Which pressure gives ZnCd3Pb2Se6 (P4/mmm) the density I want

I wanted the pressure at which ZnCd3Pb2Se6 (P4/mmm) has a density of 7.500 g/cm³, to within 0.010 g/cm³. To find it, I ran PET-OMAD-S in UPET 0.3.1. The only settings available for runs are 0, 0.5, 1, 1.5 and 2 GPa.

First run: 1.5 GPa, result 7.675 g/cm³. The result so far is too high. Since pressure raises the density, I moved to 1 GPa, which gives 7.617 g/cm³.

From a linear estimate over the last two runs, the target should be near -0.01 GPa. The nearest setting I can use is 0 GPa: 7.494 g/cm³. That is close enough to 7.500 g/cm³, so I ended the search here.

I have put every run from the steps above into the following table, in the order they were made.

| pressure (GPa) | density (g/cm³) |
|---|---|
| 1.5 | 7.675 |
| 1 | 7.617 |
| 0 | 7.494 |